Calculations with PBEsol in Quantum ESPRESSO 7.5 are used to find, among 10 crystals of space group P2_12_12_1, a crystal whose band gap equals 2.85 eV to within 0.20 eV. Only one candidate is calculated at a time.

The mean atomic mass of each candidate is already known and is listed in the following table.

| candidate | mean atomic mass (u) |
|---|---|
| ZrHfO4 | 55.6 |
| BaGeO3 | 51.6 |
| BaSiO3 | 42.7 |
| PdSeS | 72.5 |
| NbSe2F | 67.5 |
| GeF2 | 36.9 |
| SiO2 | 20.0 |
| SnF2 | 52.2 |
| NaZnSiHO4 | 22.7 |
| TeO2 | 53.2 |

Candidates were chosen with reference to earlier results for crystals of space group P2_12_12_1, which show that a higher mean atomic mass mostly goes with a smaller band gap.

The calculation for BaSiO3, chosen as the first candidate, gives 4.71 eV. With the result above the target, NbSe2F is selected next for its higher mean atomic mass of 67.5 u. This yields 0.53 eV. From a linear estimate, a mean atomic mass of about 53.7 u is expected to give the target. The calculation is therefore performed for TeO2 (53.2 u), the closest remaining candidate, giving 2.85 eV. This is within the tolerance of the target, 2.85 eV, and this crystal is therefore identified as the one sought. The search ended after three runs.